**Search among crystals that contain barium for a target formation energy**

Among 8 crystals that contain barium, we looked for a formation energy of -3.3768 eV/atom to within 0.0600 eV/atom, calculating one candidate at a time with r2SCAN in the unnamed plane-wave code. The table below lists the mean nearest-neighbour distance of each candidate, taken from earlier calculations.

```
candidate   structure  mean nearest-neighbour distance (Å)
Ba3In2S3O3       Imm2                               2.4183
Ba2ZrTiO6      P4/mmm                               2.1855
BaMgSi3         I-4m2                               2.8122
BaCaTi2O6       Fm-3m                               2.1268
BaPbO3           Imma                               2.2755
Ba2CoMoO6       Fm-3m                               2.1337
Ba2LaSbO6         R-3                               2.1917
Ba2VInO6       P4/mmm                               2.1320
```

Among crystals that contain barium, a larger mean nearest-neighbour distance had mostly gone with a higher formation energy in earlier results, and we chose candidates accordingly.

We started with Ba2VInO6, which gave -2.6101 eV/atom. Since the result was too high, we chose BaCaTi2O6, with a smaller mean nearest-neighbour distance (2.1268 Å). Its result was -3.3744 eV/atom. This crystal met -3.3768 eV/atom, which ended the search after two runs.